### Control of the volume per atom of Si2Ge (Imm2) through the biaxial strain in the (001) plane

The question here is at which biaxial strain in the (001) plane the volume per atom of Si2Ge (Imm2) reaches 20.892 Å³, within 0.040 Å³. I answered it with PET-OMAD-S calculations in UPET 0.3.1. I could run the calculations only at the following settings: -0.8, 0, +0.8 and +1.6 %.

The starting point was 0 %, where the value came out as 20.792 Å³.

The last result was too low, and because stretching a crystal usually gives it more volume, the following run used +0.8 %. It returned 20.969 Å³.

This search found no suitable setting. For the neighbouring settings 0 % and +0.8 %, the results lie on either side of 20.892 Å³, each outside the tolerance. I take +0.8 %, at 20.969 Å³, as the closest, and linear interpolation suggests about +0.45 %.